Among 13 crystals that contain sulfur, we looked for a crystal whose shear modulus came to 21.16 GPa, to within 0.60 GPa, running MACE-MPA-0+D3(BJ) in MACE 0.3.16 for one candidate at a time. From earlier calculations we already had the volume per atom of each candidate, listed below.

```
candidate      structure  volume per atom (Å³)
BiSb3S6               Cm                 24.24
Zr3Se4S2            C2/m                 23.70
Bi4Sb4TeSe5S6         Pm                 26.50
As2Se2S               Cm                 23.57
CuSiBiS              R3m                 22.48
In2CdSe3S             P1                 27.93
Bi4Se3S3            C2/m                 27.01
ZrTi2S6            P-3m1                 20.07
WMoSe3S             P3m1                 19.71
In3Sb3Te4SeS4         Cm                 27.06
Hf2Se3S               Pm                 23.25
Mg2ZnCd2S5          Imm2                 22.87
In4Te3S               Pm                 33.38
```

For crystals that contain sulfur, earlier results suggested that when the volume per atom was larger, the shear modulus was mostly lower. That steered the choice.

The first candidate was In2CdSe3S, and its shear modulus came out as 14.71 GPa. It was too low, so we went for a crystal with a smaller volume per atom. That was BiSb3S6, at 24.24 Å³, and it came out at 14.79 GPa. Since the result was below the target, we moved to a smaller volume per atom and took ZrTi2S6 (20.07 Å³), which gave 25.29 GPa. A straight line through the last two results put the target at a volume per atom of about 21.71 Å³. Of the crystals left, CuSiBiS came nearest, with 22.48 Å³, and it gave 20.81 GPa. So this was the crystal we had been looking for.